## Progress report: searching crystals of four elements for a given formation energy

My aim is a crystal among 16 crystals of four elements with a formation energy of −1.84 eV/atom, give or take 0.08 eV/atom. I run PBE calculations in SIESTA 5.4.2 for one candidate after another.

The table below gives the mean nearest-neighbour distance of each candidate, as known from earlier calculations.

```
candidate    structure  mean nearest-neighbour distance (Å)
Al3InSb2P2         R3m                                2.514
Al8CoNi5Cu2       Cmmm                                2.508
NiH2SeO5          C2/c                                1.504
Cs2AlInCl6       Fm-3m                                2.725
V12CdHgGe2        Fm-3                                2.414
Zr2Hf4NbN7        C2/m                                2.240
K2AgAuO4           P-1                                2.185
ScVPb2O6        P4/mmm                                2.108
GaInBAs3          P3m1                                2.340
In3SbTe5Se          Cm                                2.929
Nb2AlCoS2           Pm                                2.357
YTaCu2Si4         P4mm                                2.545
Ca3CdPt3Pb        R-3m                                2.951
Ni2PdPtSi4          Pm                                2.357
InCuAu2Sb         P3m1                                2.767
Lu2ScInN4        I-4m2                                2.313
```

Earlier results for crystals of four elements indicate that the formation energy tends to be higher when the mean nearest-neighbour distance is larger, so I chose candidates with this in mind.

Starting with ScVPb2O6, I get −2.15 eV/atom for the formation energy.

Since the result is too low, I moved to Zr2Hf4NbN7, whose mean nearest-neighbour distance is larger at 2.240 Å. The result is −1.85 eV/atom.

With this result, I have found the crystal I was looking for, after two runs.